We searched among 11 crystals that contain zirconium for one with a maximum zone-centre phonon frequency without LO shift of 541.4 cm⁻¹, within 10.0 cm⁻¹, calculating the maximum zone-centre phonon frequency without LO shift of one candidate at a time with PET-MAD-S 1.6 in UPET. The table below lists the bulk modulus of each candidate, taken from earlier calculations.

| candidate | structure | bulk modulus (GPa) |
|---|---|---|
| ZrHf3N4 | Cmmm | 223 |
| ZrRuSi2 | Pmc2_1 | 147 |
| Zr2Hf2PC3 | R-3m | 190 |
| ZrHfAl4 | F-43m | 116 |
| Zr2HfV2N5 | R-3m | 247 |
| Sc2Zr2Al3 | P6/mmm | 74 |
| ZrTiNb4Si12 | P2 | 151 |
| Zr4TiC5 | C2/m | 212 |
| Zr3Mo3Bi2 | R32 | 147 |
| ZrNb2CN2 | I4/mmm | 240 |
| Zr4Nb3N7 | C2/m | 228 |

Among crystals that contain zirconium, earlier results showed that the maximum zone-centre phonon frequency without LO shift was mostly higher where the bulk modulus was higher. The search followed this trend.

The search started with ZrHf3N4. Its maximum zone-centre phonon frequency without LO shift was 526.5 cm⁻¹. The last value fell short of the target, so Zr4Nb3N7, with its higher bulk modulus of 228 GPa, was calculated next, giving 542.8 cm⁻¹. The search was finished after two runs: the value for Zr4Nb3N7 came to 542.8 cm⁻¹.